At which biaxial strain in the (001) plane does MgS (rock salt) attain a minimum direct gap of 5.506 eV within 0.020 eV? I address this question with B3LYP in VASP 6.6.1. The geometries come from an earlier relaxation with PBEsol, not from the method used for the properties. I could only run calculations at -2, -1, 0, +1 and +2 %, so the answer is restricted to these settings.

A first calculation at 0 % results in 5.434 eV. The value lies below the target. With only one point I cannot tell the direction, so I try -2 % next and obtain 5.604 eV. Drawing a straight line through the two most recent results, I place the target at about -0.8 %. The calculation at -1 %, the closest setting available, yields 5.516 eV. This matches the target of 5.506 eV within the tolerance, so I stopped the search after three runs.